For 11 crystals of space group I4/mmm, the transverse speed of sound is computed one by one with PET-OMat-S using UPET 0.3.1, until a value of 3.11 km/s within 0.06 km/s is found.

In the following table, the mean nearest-neighbour distance known from earlier calculations is shown for each candidate.

```
candidate,mean nearest-neighbour distance (Å)
FeCo4Ni4,2.4764
K2MgCrF6,2.1901
Mn2NiPd,2.6288
Na6SeS2,2.8709
YSc4N5,2.2323
Al2Ni5Pd,2.5453
MgPb2Te2Se,2.8907
Co2RuSi6,2.3393
NiAgRu2,2.6169
TiMo2,2.7050
SrLaBi,3.4830
```

Among crystals of space group I4/mmm, those with a larger mean nearest-neighbour distance have mostly been found to have a lower transverse speed of sound. The choice is guided accordingly. The search is begun with K2MgCrF6, for which 3.23 km/s is obtained. Since the result is too high, a larger mean nearest-neighbour distance is required. The candidate YSc4N5 (2.2323 Å) gives 5.52 km/s. The result for YSc4N5 moved away from the target, contrary to the rule of thumb, so the mean nearest-neighbour distance is evidently not the only factor. The search is continued. As the value lies above the target, Na6SeS2 is selected, having a larger mean nearest-neighbour distance of 2.8709 Å. It gives 2.63 km/s. A straight line through the last two results puts the target at a mean nearest-neighbour distance of about 2.7648 Å. Of the remaining candidates, TiMo2 comes nearest (2.7050 Å) and gives 2.67 km/s. As the value lies below the target, Al2Ni5Pd is selected, having a smaller mean nearest-neighbour distance of 2.5453 Å. It gives 3.06 km/s. The search is ended here, since this crystal is the one sought. It was found after five runs.